The goal is to find, among 14 crystals that contain zirconium, a crystal whose mean nearest-neighbour distance is 2.46 Å to within 0.03 Å. The mean nearest-neighbour distance was computed with SevenNet-l3i5 in SevenNet, candidate by candidate.

These are the candidates, along with their mean atomic mass, which is already known:

<table>
<tr><th>candidate</th><th>structure</th><th>mean atomic mass (u)</th></tr>
<tr><td>Zr2HfGeSe8</td><td>P-42m</td><td>88.8</td></tr>
<tr><td>Zr2TiO6</td><td>C222</td><td>36.3</td></tr>
<tr><td>BaSrZr2O6</td><td>Imm2</td><td>50.3</td></tr>
<tr><td>ZrHf</td><td>WC type</td><td>134.9</td></tr>
<tr><td>ZrAl6W</td><td>P4/mmm</td><td>54.6</td></tr>
<tr><td>Zr2GeSnO8</td><td>Immm</td><td>41.8</td></tr>
<tr><td>SrZrCu4Si4</td><td>P4mm</td><td>54.5</td></tr>
<tr><td>Zr2Al</td><td>I4/mcm</td><td>69.8</td></tr>
<tr><td>Zr2HfN3</td><td>P-3m1</td><td>67.2</td></tr>
<tr><td>ZrHf3O8</td><td>P-42m</td><td>62.9</td></tr>
<tr><td>ZrS2</td><td>Pnma</td><td>51.8</td></tr>
<tr><td>ZrCrSb2</td><td>P-3m1</td><td>96.7</td></tr>
<tr><td>ZrTa4C5</td><td>R-3m</td><td>87.5</td></tr>
<tr><td>Sr3Zr2HfO9</td><td>P4/mmm</td><td>51.2</td></tr>
</table>

For crystals that contain zirconium, earlier results suggest that those with a higher mean atomic mass mostly have a larger mean nearest-neighbour distance too. That helps narrow down which candidate to try.

First up: Zr2HfGeSe8, with a mean nearest-neighbour distance of 2.64 Å. That's above the target. Next is Zr2Al, whose mean atomic mass is lower at 69.8 u, and it gives 2.85 Å. Zr2Al went in the opposite direction to what the mean atomic mass suggested, so the mean atomic mass is only a rough guide. Since the result is above the target, I picked a crystal with a lower mean atomic mass, Zr2TiO6 with 36.3 u, and got 1.89 Å. The linear estimate from the last two results is a mean atomic mass of about 56.2 u. ZrAl6W comes closest among those left, with 54.6 u, and gives 2.74 Å. Going by a straight line through the last two results, the target sits at roughly 48.6 u in mean atomic mass. Next is BaSrZr2O6 (50.3 u), the closest match left, at 2.23 Å. Since the result is below the target, I picked a crystal with a higher mean atomic mass, SrZrCu4Si4 with 54.5 u, and got 2.48 Å. It's within the tolerance, so this is the one. Total: six runs.